The question here is at which thickness of a film with (110) faces the work function of Ni2Mo (Immm) reaches 5.024 eV, within 0.005 eV. We answer it with PBEsol calculations in VASP 6.6.1. The available settings are limited to 4.2, 6.3, 8.4 and 10.5 Å.

Starting at 6.3 Å, the result is 4.962 eV. Since the value is too low and one run shows no direction, we add a run at 10.5 Å. It comes out at 5.023 eV. This is close enough to the target, and no further runs are needed.